Our goal here: a band gap of 9.28 eV for LiBO2 (I-42d), within 0.01 eV, by choosing the right biaxial strain in the (001) plane. All runs are done with HSE06@PBE in GPAW. The geometries come from an earlier relaxation with PBEsol. Calculations are limited to this set: -0.75, 0, +0.75 and +1.5 %.

At 0 %, our first calculation gives 9.19 eV. The value is below the target, but from a single run we cannot tell the direction. A second run at +0.75 % gives 9.23 eV. Fitting a straight line to the last two points gives about +1.69 %. The closest setting we can use is +1.5 %, with a result of 9.27 eV. The run at +1.5 % gives 9.27 eV, which is within tolerance. The search took three runs.

The following table gives each run mentioned so far, in the order in which it was made.

```
strain (%),band gap (eV)
0,9.19
0.75,9.23
1.5,9.27
```